Finding the strain along [0001] under uniaxial stress that gives ScInN2 (R-3m) the maximum zone-centre phonon frequency without LO shift we want

Our goal here is a maximum zone-centre phonon frequency without LO shift of 569.29 cm⁻¹ for ScInN2 (R-3m), within 0.80 cm⁻¹. We vary the strain along [0001] under uniaxial stress and calculate each setting with optB88-vdW in SIESTA 5.4.2. The runs are limited to -4.5, -3, -1.5 and 0 %, and nothing in between.

We start at 0 % and get 565.99 cm⁻¹. Starting at an end of the range, we get a value that is too low. That leaves one direction to search in. −3 % comes next and gives 575.76 cm⁻¹. If we draw a straight line through the last two points, it reaches the target near −1.0 %. We run the closest available setting, −1.5 %, and get 568.97 cm⁻¹. That falls inside the tolerance around the target, and we are done after three runs.